Screening crystals of two elements for a target minimum direct gap

Which of 9 crystals of two elements has a minimum direct gap of 3.100 eV, to within 0.200 eV? To answer this, candidates are calculated one after another with G0W0@PBE in ABINIT 10.8.3. All structures were first relaxed using r2SCAN+D3(BJ), and the present calculations were performed on these relaxed structures. As a basis for the selection, the table lists the previously known mean atomic mass of each candidate.

\begin{tabular}{lrr}
\hline
candidate & structure & mean atomic mass (u) \\
\hline
HfS2 & CdI2 type & 80.87 \\
SiH & P-3m1 & 14.55 \\
HBr & I4mm & 40.46 \\
Li2S & rutile & 15.31 \\
HgS & P3\_221 & 116.33 \\
BaS2 & Cmmm & 67.15 \\
HBr & Cmc2\_1 & 40.46 \\
SnS2 & P6\_3mc & 60.94 \\
SnS2 & CdI2 type & 60.94 \\
\hline
\end{tabular}

Earlier results for crystals of two elements show that those with a higher mean atomic mass mostly have a smaller minimum direct gap. This guides the choice of candidates.

HBr (I4mm) is calculated first. Its minimum direct gap is 7.070 eV. As the result exceeds the target, the next candidate should have a higher mean atomic mass. HfS2, at 80.87 u, is chosen and yields 2.970 eV. It is thus the crystal that was sought, and the search ends here.